### Choosing the biaxial strain in the (001) plane that gives TaNbSb2O10 (Pm) a wanted strain normal to the plane

We look for the biaxial strain in the (001) plane at which TaNbSb2O10 (Pm) has a strain normal to the plane of 0.733 %. A deviation of up to 0.080 % is accepted. The calculations use PBEsol in VASP. We can run calculations at the following settings only: -2.4, -1.2, +1.2 and +2.4 %.

We begin with a run at +2.4 %. This gives −1.918 %. The current value is too low. From physics, a crystal that is stretched in a plane usually gets thinner across it. The search therefore moves to +1.2 %. This run gives −0.931 %. A linear estimate from the last two runs puts the target near −0.8 %. The closest setting that can be used is −1.2 %. The run there gives 0.575 %. The last step moved toward the target but fell short. So the next setting is −2.4 %, further along. The result is 0.981 %. Settings −2.4 % and −1.2 % sit next to each other in the range. Their results bracket the target of 0.733 %. Yet both are outside the tolerance. We report −1.2 % as the closest, with 0.575 %. A linear estimate between them gives about −1.7 %.